At which biaxial strain in the (0001) plane does the density of Hf5AlSiC3 (R3m) come to 10.29 g/cm³, within 0.02 g/cm³? We answer this with SevenNet-0 runs in SevenNet. The only settings we can calculate are -1, 0, +1 and +2 %.

First run at 0 %: 10.50 g/cm³. The current value is too high. Because stretching a crystal usually lowers its density, the search continues with +1 % and gets 10.39 g/cm³. A straight line through the last two runs reaches the target at about +1.9 %. The nearest available setting is +2 %, and it gives 10.28 g/cm³. That lies close enough to 10.29 g/cm³, and the search ends after three runs.

All runs so far appear here in order:

| strain (%) | density (g/cm³) |
|---|---|
| 0 | 10.50 |
| 1 | 10.39 |
| 2 | 10.28 |